Finding the biaxial strain in the (0001) plane that gives GaInTeSe (P-6m2) the wanted volume per atom

Using UPET with PET-OMat-S+D3(BJ), I searched for the biaxial strain in the (0001) plane at which the volume per atom of GaInTeSe (P-6m2) comes to 29.48 Å³, within 0.03 Å³. Calculations were possible at -0.5, 0, +0.5 and +1 %, and at no other settings.

Starting point 0 %, result 29.67 Å³. Stretching a crystal usually gives it more volume. Given that the value is too high, −0.5 % is the sensible next setting, and it gives 29.47 Å³. This one is inside the tolerance, and the search ends with two runs.